Adjusting the share of Ta replaced by Nb to reach a target elastic constant C11 in TaVC2 (P-6)

The task is to find the share of Ta replaced by Nb at which TaVC2 (P-6) has an elastic constant C11 of 376.5 GPa, within 0.8 GPa. For this, calculations are made with PET-OMAD-S in UPET. It should be kept in mind that runs are possible at 0, 33.3, 66.7 and 100 % and at no other settings.

First, the calculation is run at 100 %, giving 371.2 GPa. The first run was made at an end of the range, and the value obtained was too low. Only the settings on one side therefore remain, so 66.7 % is tried next. It gives 377.0 GPa. The value of 377.0 GPa found at 66.7 % lies within the tolerance, so the search is finished after two runs.